Finding a crystal with a wanted defect formation energy among germanium vacancies in crystals that contain nitrogen

Goal of this workflow: among 17 germanium vacancies in crystals that contain nitrogen, find one whose defect formation energy is within 0.200 eV of 9.539 eV. The candidates are calculated one at a time in VASP at the PBEsol level. Earlier calculations give the outward shift of the neighbours of all candidates, collected in the following table.

```
candidate     crystal structure                                      defect  mean outward shift of neighbours (Å)
Ge5SnN8                      Pm  Ge vacancy (site 4 of 5), cell of 27 atoms                                 0.082
SiGe5N8                      Pm  Ge vacancy (site 1 of 5), cell of 27 atoms                                 0.010
Ge2SiN4                    Imma  Ge vacancy (4-fold site), cell of 27 atoms                                 0.261
Mg2GeSnN4                    Pc                Ge vacancy, cell of 31 atoms                                 0.236
Ge3N4                     Fd-3m  Ge vacancy (6-fold site), cell of 27 atoms                                 0.133
Ge3Sn3N8                    P-6                Ge vacancy, cell of 27 atoms                                 0.502
Ge2SnN4                    Imma  Ge vacancy (6-fold site), cell of 27 atoms                                 0.461
SiGe3Sn2N8                 C2/m  Ge vacancy (6-fold site), cell of 27 atoms                                 0.093
Si3Ge2SnN8                   Pm  Ge vacancy (site 2 of 2), cell of 27 atoms                                 0.202
Si3Ge3N8                     P3  Ge vacancy (site 1 of 2), cell of 27 atoms                                 0.075
SiGeSnN4                     Pm  Ge vacancy (site 1 of 2), cell of 27 atoms                                 0.164
SiGe2Sn3N8                   Pm  Ge vacancy (site 2 of 2), cell of 27 atoms                                 0.133
HfSi2Ge2SnN8                 P1  Ge vacancy (site 1 of 2), cell of 27 atoms                                 0.356
Zr3Ge3N8                     R3                Ge vacancy, cell of 27 atoms                                 0.297
Ge2N2O                   Cmc2_1                Ge vacancy, cell of 29 atoms                                -0.006
SiGeN2O                      Cm                Ge vacancy, cell of 29 atoms                                -0.077
Si2Ge3SnN8                   C2  Ge vacancy (site 1 of 2), cell of 27 atoms                                 0.125
```

In earlier results for germanium vacancies in crystals that contain nitrogen, the defect formation energy was mostly lower where the outward shift of the neighbours was larger. We use that to pick the next candidate.

To begin, we calculate the Ge vacancy in Ge2SiN4 and obtain 7.707 eV.

Since we fell short, the next choice is the Ge vacancy in Ge5SnN8, with a smaller outward shift of the neighbours of 0.082 Å. Its result is 9.258 eV.

A straight line through the last two results puts the target at an outward shift of the neighbours of about 0.050 Å. Of the candidates left, the Ge vacancy in Si3Ge3N8 comes nearest with 0.075 Å, and it gives 9.546 eV.

The calculation for the Ge vacancy in Si3Ge3N8 gives 9.546 eV, so the target is met. In all, three runs were needed.